# Finding the biaxial strain in the (10-10) plane that gives TiVO3 (R3c) a chosen density

Our task is to find the biaxial strain in the (10-10) plane for which the density of TiVO3 (R3c) comes to 4.81 g/cm³, allowing a deviation of 0.01 g/cm³. The calculations are done with PBE in VASP 6.6.1. Keep in mind that the search is limited to the settings -2, -1, 0, +1 and +2 %, because runs can only be carried out at these.

We begin at 0 % and obtain 4.72 g/cm³. The result so far is too low. Since stretching a crystal usually lowers its density, the next setting should lie on the side that corrects this, so we ran -1 %, which gave 4.77 g/cm³. From a linear estimate based on the last two runs, about -1.8 % should reach the target. The closest setting available is -2 %, giving 4.81 g/cm³. That is what we were looking for. The run at -2 % gives 4.81 g/cm³, and the search is finished after three runs.

The table below lists every run described above, in the order in which it was made.

| strain (%) | density (g/cm³) |
|---|---|
| 0 | 4.72 |
| -1 | 4.77 |
| -2 | 4.81 |